Mean nearest-neighbour distance of CaHfAg2Sn4 (P4/mmm) as a function of strain along [110] under uniaxial stress

A series of PET-OMat-S calculations with UPET was used to identify the strain along [110] under uniaxial stress at which the mean nearest-neighbour distance of CaHfAg2Sn4 (P4/mmm) comes to 3.120 Å, within 0.001 Å. Calculations are available only at the following settings: -1.5, -1, -0.5 and 0 %.

We began at 0 %, which yields 3.132 Å. It is known that stretching a crystal usually moves its atoms apart. As the value so far was too high, the search moved to -0.5 %, where the result was 3.128 Å.

A linear estimate from the last two results places the target near -1.50 %. At the closest available setting, -1.5 %, we obtain 3.120 Å. The tolerance is thus satisfied, and the search terminates after three runs.